Which biaxial strain in the (100) plane brings the density of NiB (Cmcm) to 7.261 g/cm³, within 0.010 g/cm³? Calculations with CHGNet 0.3.0, carried out in the chgnet package, settle this. The available runs are limited to -3.6, -2.4, -1.2 and 0 %.

We begin at 0 %. The result is 7.175 g/cm³. At this stage the value is too low. Because stretching a crystal usually lowers its density, the search moves to −2.4 %. The result is 7.233 g/cm³.

The last two runs define a straight line. It meets the target at roughly −3.6 %, so the next run is at −3.6 %. The value is 7.282 g/cm³. The results for −3.6 % and −2.4 % enclose the target of 7.261 g/cm³. These two settings are adjacent among those available. Neither is close enough to the target. The better of the pair is −3.6 %, at 7.282 g/cm³. A straight line through both results crosses the target at roughly −3.1 %.